We sought to identify which of 13 crystals that contain lithium has a minimum direct gap of 0.4 eV, to within 0.1 eV, by calculating the minimum direct gap of one candidate at a time with PBE in CP2K 2026.2. For reference, the previously calculated formation energy of each candidate is given in the table.

```
candidate            formation energy (eV/atom)
Li6MoO6 (R-3)                            −1.997
Li8Te3O (Pm-3m)                          −1.071
Na2LiBr2Cl (P3m1)                        −1.720
Li4YSbO6 (C2)                            −2.142
CaLi3MnAs3 (R-3)                         −0.583
LiZnF3 (Cmcm)                            −2.483
LiAgCl2 (Pmn2_1)                         −1.194
Li2In2SiGe3O12 (P1)                      −1.826
LiAlSn2P4 (I-4)                          −0.307
LiGaSe2 (I-42d)                          −0.924
LiCuIBr (R3m)                            −0.825
Li6CdCl8 (Fm-3m)                         −1.727
Li5TaO5 (C2/m)                           −2.389
```

The selection relied on a trend seen in earlier results for crystals that contain lithium, in which a higher formation energy usually accompanies a smaller minimum direct gap.

1. The first candidate, Li2In2SiGe3O12, gave a minimum direct gap of 2.8 eV.
2. To lower the value, a candidate with a higher formation energy was selected. LiCuIBr, with −0.825 eV/atom, gave 0.9 eV.
3. Fitting a straight line to the last two results suggests a formation energy of roughly −0.562 eV/atom. CaLi3MnAs3, at −0.583 eV/atom, is the closest of the candidates left and gave 0.4 eV.

As the value lies within the tolerance, this is the crystal sought, found after three runs.